To find the share of Ge replaced by Si giving Ge (diamond) a volume per atom of 22.251 Å³ (tolerance 0.100 Å³), a series of Tersoff calculations was run in LAMMPS. Runs are limited to 0, 25, 50, 87.5 and 100 %.

Run 1 at 100 % gives 20.035 Å³. Starting from an end setting gave a result that is too low. The search therefore proceeds in the one direction left open, to 50 %, where the result is 21.272 Å³. The linear estimate is 10 %. The next run is therefore at 0 %, and it gives 22.627 Å³. A straight line through the last two points meets the target at about 14 %, so the next run is at 25 %, the nearest available setting. It gives 21.935 Å³. The target of 22.251 Å³ falls between the results for 0 % and 25 %, which are neighbouring settings, but neither result is within the tolerance. No available setting meets the target. The nearest result is 21.935 Å³, from 25 %. A straight line between the two results gives 22.251 Å³ at about 14 %.

A complete list of the runs, in order of execution, follows.

<table>
<tr><th>share replaced (%)</th><th>volume per atom (Å³)</th></tr>
<tr><td>100</td><td>20.035</td></tr>
<tr><td>50</td><td>21.272</td></tr>
<tr><td>0</td><td>22.627</td></tr>
<tr><td>25</td><td>21.935</td></tr>
</table>